This page records a search among 8 crystals of space group I4_1md for a volume per atom of 20.02 Å³ (tolerance 0.40 Å³). Each candidate was calculated individually with PBE+D3(BJ) as implemented in CP2K.

The following table gives the previously known mean atomic mass for every candidate.

| candidate | mean atomic mass (u) |
|---|---|
| PbCO4 | 47 |
| SiGeO4 | 27 |
| SnSiO4 | 35 |
| GeSnO4 | 43 |
| LuCuSeS | 87 |
| GePbO4 | 57 |
| LuAgSeS | 98 |
| SiPbO4 | 50 |

Within crystals of space group I4_1md, the mean atomic mass and the volume per atom have mostly risen together in earlier results, those with a higher mean atomic mass having a larger volume per atom. The next candidate is chosen accordingly.

The value obtained for SnSiO4, the starting candidate, is 10.21 Å³.

The value lies below the target. LuAgSeS, whose mean atomic mass is higher at 98 u, is therefore calculated next and gives 21.78 Å³.

Linear estimate from the last two results: a mean atomic mass of about 88 u. The closest remaining candidate is LuCuSeS, at 87 u. It gives 19.84 Å³.

This is the crystal that was looked for, and the search concludes after three runs.